Matching a target minimum direct gap among crystals that contain aluminium

To find which of 15 crystals that contain aluminium came to a minimum direct gap of 3.78 eV, within 0.09 eV, candidates were calculated singly in VASP with LDA. Before these calculations, all structures had been relaxed with r2SCAN.

The mean atomic mass was already known for each candidate and is listed below.

<table>
<tr><th>candidate</th><th>structure</th><th>mean atomic mass (u)</th></tr>
<tr><td>Al11InO17</td><td>P6_3/mmc</td><td>23.6</td></tr>
<tr><td>NbAlO4</td><td>Pbcn</td><td>30.6</td></tr>
<tr><td>SrTiAl2O6</td><td>R32</td><td>28.5</td></tr>
<tr><td>Al3GaSb2AsP</td><td>Pm</td><td>62.5</td></tr>
<tr><td>GaAlN2</td><td>P3m1</td><td>31.2</td></tr>
<tr><td>Al4GaAsP4</td><td>R3m</td><td>37.6</td></tr>
<tr><td>Al3GaSb4</td><td>R3m</td><td>79.7</td></tr>
<tr><td>Al4SbAsP2</td><td>R3m</td><td>45.8</td></tr>
<tr><td>LaAl2BiO6</td><td>R32</td><td>49.8</td></tr>
<tr><td>GaAl3As4</td><td>R3m</td><td>56.3</td></tr>
<tr><td>Zn2AlAgTe4</td><td>I-42m</td><td>97.0</td></tr>
<tr><td>AlAgO2</td><td>R-3m</td><td>41.7</td></tr>
<tr><td>Al5GaAs2P4</td><td>Cm</td><td>39.9</td></tr>
<tr><td>AlGa3As3P</td><td>Pmm2</td><td>61.5</td></tr>
<tr><td>AlBAs2</td><td>Cm</td><td>46.9</td></tr>
</table>

Earlier results for crystals that contain aluminium showed that those with a higher mean atomic mass mostly had a smaller minimum direct gap, and this guided the choice of candidates. The first candidate was Zn2AlAgTe4, whose minimum direct gap came out as 0.90 eV. To raise the value, AlAgO2 was calculated next, its mean atomic mass being 41.7 u and thus lower. The result was 2.81 eV. A candidate with a lower mean atomic mass was needed because the result was too low. Al11InO17, with 23.6 u, gave 3.81 eV. The target was reached by Al11InO17, at 3.81 eV.